# Setting the volume per atom of Al2Ga4As3P3 (P1): a search over strain along [010] under uniaxial stress

Target: a volume per atom of 21.42 Å³ for Al2Ga4As3P3 (P1), within 0.02 Å³. Variable: strain along [010] under uniaxial stress. Method: r2SCAN in the unnamed plane-wave code. Runs are available only at -3, -2, -1 and 0 %.

Starting at 0 %, the calculation gives 21.55 Å³.

The value is too high. Since stretching a crystal usually gives it more volume, the next setting is −2 %, which gives 21.32 Å³.

A straight line through the last two runs reaches the target at about −1.1 %. The nearest available setting, −1 %, gives 21.43 Å³.

The target was 21.42 Å³. This result is within tolerance, and the search stops here.